## Finding the pressure that gives AuCl3 (P2_1/c) a desired band gap

For AuCl3 (P2_1/c), we searched for the pressure that brings the band gap to 2.71 eV, allowing a deviation of 0.01 eV, using G0W0@PBEsol as implemented in VASP. The geometries used throughout were relaxed beforehand with r2SCAN+D3(BJ), a different method from the one used for the properties. Runs are available at 0, 0.5, 1, 1.5 and 2 GPa and at no other settings.

At 1 GPa, the starting point, the result is 2.63 eV.
Since the result is too low and one run alone does not show the direction, a second run followed at 1.5 GPa. It yields 2.58 eV.
The linear estimate based on the last two runs is about 0.20 GPa. Running at 0 GPa, the nearest setting on offer, gives 2.81 eV.
A straight line through the last two runs reaches the target at about 0.65 GPa. The nearest available setting is 0.5 GPa, which gives 2.71 eV.
This meets the target of 2.71 eV within the tolerance, which concludes the search.